# Finding the thickness of a film with (001) faces that gave ZrGe (rock salt) a set density of states near the Fermi level

Aim of this series: the thickness of a film with (001) faces giving ZrGe (rock salt) a density of states near the Fermi level of 0.234 states/eV per atom within 0.007 states/eV per atom, found from runs with PBEsol in Quantum ESPRESSO. The runs were limited to 5.4, 10.8, 16.2 and 21.6 Å. No other settings were possible.

Run 1 was made at 21.6 Å and gave 0.207 states/eV per atom. The first run had used a setting at one end of the range, and its result was too low. Only settings on one side were left, so 16.2 Å came next. It gave 0.211 states/eV per atom. Right direction, too short a step. Continued to 10.8 Å: 0.229 states/eV per atom. That met the target within the tolerance. The search was closed after three runs.